Among 10 crystals of space group Fm-3m, a crystal with a band gap of 6.844 eV (tolerance 0.300 eV) is sought. Candidates are calculated one after the other with vdW-DF-C09 using SIESTA.

The candidates are listed below together with their known mean atomic mass.

```
candidate  mean atomic mass (u)
InAg7                    108.74
CaPbF6                    45.16
NaPF6                     20.99
HfTiPb2O6                 73.68
CsKMg2F6                  33.46
Ba2HfTiO6                 59.70
Li3Bi                     57.45
Ba2ZrPbO6                 66.91
K2AgWBr6                  84.93
Cd7Ag                    111.84
```

Earlier results for crystals of space group Fm-3m show that a higher mean atomic mass mostly goes with a smaller band gap. This is used to guide the choice of candidates.

1. A first calculation is made for Ba2ZrPbO6, giving 1.900 eV.
2. The value falls short of the target. Next, NaPF6 is chosen for its lower mean atomic mass (20.99 u), and 7.083 eV is obtained.

This is the crystal that was sought, and the search ends after two runs.